The target is a minimum direct gap of 0.600 eV for Al2CuAuSe4 (I-4), with a tolerance of 0.010 eV. The pressure is varied, and each setting is calculated with PBEsol in VASP 6.6.1. Only the values 0, 1, 2 and 4 GPa can be sampled in the calculations.

At 0 GPa, the first run gives 0.538 eV.

Run one used the outermost setting, and the value came out too low. The remaining settings are all on one side. The search moved to 1 GPa. This run gave 0.600 eV. The value is within the tolerance. No further runs are needed. The search took two runs.